The target is an electron affinity of 2.36 eV, with a tolerance of 0.08 eV, and the candidates are 9 films with (11-20) faces. Their electron affinity is calculated individually with HSE06 in VASP. Before these calculations, the structures were relaxed with LDA. The band gap of each candidate is known from earlier calculations and is listed in the following table.

| candidate | crystal structure | film | band gap (eV) |
|---|---|---|---|
| AlBAs2(11-20) | R3m | 5.5 Å | 1.06 |
| Cd3Te2Se(11-20) | P3m1 | 8.9 Å | 2.27 |
| Ga4SbAsP2(11-20) | – | 8 Å, As at the surface | 1.59 |
| GaAlAs2(11-20) | R3m | 4.0 Å | 2.41 |
| Al3BAs4(11-20) | R3m | 9.6 Å | 1.17 |
| YScAlN3(11-20) | P3m1 | 9.5 Å | 1.98 |
| BaSrCuBrO2(11-20) | R3m | 4.1 Å | 2.88 |
| Ge2SnTe2Se(11-20) | P3m1 | 4.1 Å | 1.08 |
| NaLuS2(11-20) | R-3m | 3.8 Å | 4.14 |

For films with (11-20) faces, previous calculations indicate that the electron affinity is mostly smaller where the band gap is larger. The candidates are selected on this basis.

Ge2SnTe2Se(11-20) is calculated first and gives 3.77 eV.

Too high a result calls for a larger band gap. The candidate Cd3Te2Se(11-20), at 2.27 eV, gives 3.58 eV.

This is too high, so a crystal with a larger band gap is taken next: NaLuS2(11-20), with a band gap of 4.14 eV. It gives 2.33 eV.

With this result the search among the crystals is complete, after three runs.